The question is at which strain along [010] under uniaxial stress the transverse strain of HfTiN (Cmmm) reaches -0.25 %, within 0.05 %. I answered it with PBEsol calculations in the unnamed plane-wave code. Only -2.4, -1.2, +1.2 and +2.4 % are available as settings for the runs, so intermediate values can't be checked directly.

I started at -2.4 % and got 0.56 %. The current value is too high, and a crystal that is stretched in one direction usually shrinks across it. That makes +1.2 % the sensible next step. It gave -0.26 %. That's within the tolerance, so the search is done. Interpolated between the runs, the setting for exactly -0.25 % is about +1.16 %.